At which pressure the lattice parameter a of Pd2Ge (P6_3/mmc) comes to 4.216 Å, within 0.003 Å, is settled here by calculations with PBEsol in Quantum ESPRESSO. Within this work, runs are possible at 0, 2.5, 5, 7.5 and 10 GPa and at no other settings.

With 0 GPa as the first setting, the result is 4.269 Å.

It is known that pressure usually shortens the lattice parameters. With the present value too high, the next run therefore uses 5 GPa, which yields 4.242 Å.

The last two runs, joined by a straight line, place the target at about 9.8 GPa. At 10 GPa, the nearest setting to that, the result is 4.217 Å.

With this value inside the tolerance, the search is complete after three runs.